We searched 9 sheets that contain tellurium for a net spin moment per atom of 0.26 μB within 0.03 μB, calculating one candidate at a time with r2SCAN in VASP. The mean nearest-neighbour distance of each candidate is known from earlier calculations and listed below.

| candidate | mean nearest-neighbour distance (Å) |
|---|---|
| Hf2V2Te3SeS4 | 2.5288 |
| HfVTe2S2 | 2.5649 |
| CrTe2 | 2.7150 |
| Cr2PTe2 | 2.5735 |
| MnBi2Te4 | 2.9995 |
| CuMoTeO6 | 1.8493 |
| HfVTe2Se2 | 2.6407 |
| Hf2V2TeSe3S4 | 2.4781 |
| HfVTeSeS2 | 2.5209 |

Earlier results for sheets that contain tellurium show that those with a larger mean nearest-neighbour distance mostly have a larger net spin moment per atom, which guides the choice. We start with HfVTe2S2, which gives 0.21 μB. Below the target, hence HfVTe2Se2 next, whose mean nearest-neighbour distance of 2.6407 Å is larger. Result: 0.25 μB. The target, 0.26 μB, is met within tolerance, so the search ends with this crystal after two runs.